**Finding the strain along [0001] under uniaxial stress at which HfN (NiAs type) has a given minimum optical phonon frequency**

We want the minimum optical phonon frequency of HfN (NiAs type) to be 123.08 cm⁻¹, within 0.80 cm⁻¹. The question is which strain along [0001] under uniaxial stress gives this. Calculations with r2SCAN in VASP 6.6.1 answer it. The allowed settings are 0, +1.2, +2.4 and +3.6 %. We cannot run a calculation at any other setting.

The first setting is 0 %. The value there is 128.84 cm⁻¹. Since the first run sits at the end of the range and gives a value that is too high, only one direction is open. We try +1.2 %. This gives 124.76 cm⁻¹. We moved in the right direction but fell short. We go on to +2.4 %. The result is 120.84 cm⁻¹. No setting meets the tolerance. The target 123.08 cm⁻¹ falls between the results for +1.2 % and +2.4 %, which are neighbouring settings. The closer of the two is +1.2 %. It gives 124.76 cm⁻¹. A linear estimate puts the target at about +1.7 %.